**The strain along [100] under uniaxial stress at which W2Mo3 (C2/m) reaches a given density**

To find the strain along [100] under uniaxial stress at which W2Mo3 (C2/m) has a density of 13.714 g/cm³ (within 0.008 g/cm³), calculations were run with EAM using LAMMPS. Calculations exist at -1.5, -0.75, 0, +0.75 and +1.5 %. Settings in between were not run.

A first run is made at 0 %. It gives 13.760 g/cm³. At this point the value is too high. The search continues on the side given by the fact that stretching a crystal usually lowers its density, which leads to +0.75 % and a result of 13.718 g/cm³. That lies close enough to the target of 13.714 g/cm³, so no further runs are needed.